Among 10 crystals of space group Cmc2_1, we calculate the volume per atom of one candidate at a time with PET-OMat-S+D3(BJ) in UPET 0.3.1, looking for one within 0.3 Å³ of 38.9 Å³. The mean atomic mass of every candidate is already known:

```
candidate  mean atomic mass (u)
MgZrTiO5                   30.4
Ga4SbAs3                   78.2
ScHS2                      27.5
In2S3                      65.2
IF3                        46.0
Cd2HgS3                    86.9
GaIn2As3                   87.4
Na2S3                      28.4
HgI2                      151.5
Na2Se2S                    47.2
```

Earlier results for crystals of space group Cmc2_1 offer a useful guide: those with a higher mean atomic mass mostly have a larger volume per atom as well.

We start with ScHS2, which comes out at 19.0 Å³. The result is below the target, so we turn to a crystal with a higher mean atomic mass, namely HgI2 (151.5 u), which gives 38.9 Å³. That matches the target of 38.9 Å³, so this crystal is the one the search was after.